This memo reports a search for the biaxial strain in the (110) plane at which LiCl (rock salt) has a minimum direct gap of 6.33 eV, to within 0.02 eV. All runs use PBEsol in VASP. Only the following settings can be checked: 0, +0.8, +1.6 and +2.4 %.

The first run, at +2.4 %, gives 6.06 eV.
The first run used the setting at one end of the range, and its value came out too low. Only settings on one side remain, so +1.6 % is next. It gives 6.16 eV.
From the last two points, a linear estimate places the target at about +0.24 %. The run at 0 %, the closest setting, returns 6.37 eV.
Next, +0.8 %, between 0 % and +1.6 %, where the target must lie. It returns 6.27 eV.
No available setting meets the target. Neighbours 0 % and +0.8 % bracket 6.33 eV, yet both miss the tolerance. Closest: 0 %, at 6.37 eV. Linear interpolation puts the target at about +0.32 %.